To identify which of 15 crystals of space group P4/nmm reaches an elastic constant C12 of 118 GPa within 4 GPa, the elastic constant C12 is calculated candidate by candidate with PET-OMat-S as implemented in UPET. The following table lists the candidates together with their mean nearest-neighbour distance, taken from earlier calculations.

| candidate | mean nearest-neighbour distance (Å) |
|---|---|
| SrClF | 2.721 |
| YMnC | 2.257 |
| KLiSe | 2.889 |
| MgScBiSb | 3.069 |
| ThAl2Au2 | 2.707 |
| NiPd | 2.526 |
| ScHfSn | 3.009 |
| YTiGa | 2.857 |
| LiBeAs | 2.435 |
| CaLiBi | 3.037 |
| KMgSb | 3.180 |
| ZrS | 2.624 |
| NaZnAs | 2.761 |
| TaRh | 2.634 |
| NaScInHg | 3.078 |

For crystals of space group P4/nmm, it is known from earlier results that the elastic constant C12 is mostly lower where the mean nearest-neighbour distance is larger. This relation served as a guide in the search.

The search is begun with ThAl2Au2, giving 72 GPa. This result is too low, so a crystal with a smaller mean nearest-neighbour distance is taken next: NiPd, with a mean nearest-neighbour distance of 2.526 Å. It gives 118 GPa. This crystal is therefore the one that was sought, and the search was concluded after two runs.